We calculate the density of states near the Fermi level of 11 films that contain vanadium with PBE in Quantum ESPRESSO, one candidate at a time, until one comes within 0.03 states/eV per atom of 0.51 states/eV per atom.

Here is the mean nearest-neighbour distance for each candidate, as found in earlier calculations.

```
candidate        crystal structure    film  mean nearest-neighbour distance (Å)
TaVP2(010)                    Imm2   4.9 Å                                 2.39
HfVSi4(010)                   Amm2   3.6 Å                                 2.45
VP(11-20)                NiAs type  11.0 Å                                 2.34
NbVCN(11-20)                  P3m1   8.7 Å                                 2.03
VNiPt(010)                    Imm2   9.1 Å                                 2.53
VNi2(100)                     Immm   6.3 Å                                 2.42
VNiF(11-20)                    R3m   6.6 Å                                 2.12
VWO4(100)                     Cmmm   6.6 Å                                 1.87
Nb3VC2N2(11-20)              P-6m2   7.3 Å                                 2.04
VWN2(11-20)                  P-6m2   7.1 Å                                 2.04
Ta2VC3(001)                   Immm  14.0 Å                                 2.14
```

Previous results for films that contain vanadium show density of states near the Fermi level mostly increasing with mean nearest-neighbour distance, so the candidates are chosen with that in mind.

The first candidate is VWO4(100), and its density of states near the Fermi level comes out at 0.30 states/eV per atom.

Too low, so we pick a candidate with a larger mean nearest-neighbour distance. Nb3VC2N2(11-20) has 2.04 Å and gives 0.48 states/eV per atom.

The result lies within the tolerance, which makes this crystal the answer.